This section follows a search for the biaxial strain in the (100) plane that gives AlGaO3 (Cm) a band gap of 5.831 eV, within 0.009 eV, the band gap being calculated with PBE0@PBE in GPAW 26.7.0. Before these calculations were made, the structures had been relaxed with a different method, PBEsol. At our disposal are runs at the settings -2.25, -1.5, -0.75 and 0 % and at no others, and it is within this set that the answer has to be found.

We begin at -0.75 %, where the calculation gives 5.779 eV. The value is below the target, and a single run leaves open which way to go. A further run is therefore made at -2.25 %, with the result 5.888 eV.

A linear estimate from the last two results places the target at about -1.47 %, so the next run is made at -1.5 %, the closest setting available, and gives 5.834 eV. That meets the target. The setting sought is -1.5 %, with a result of 5.834 eV, found in three runs.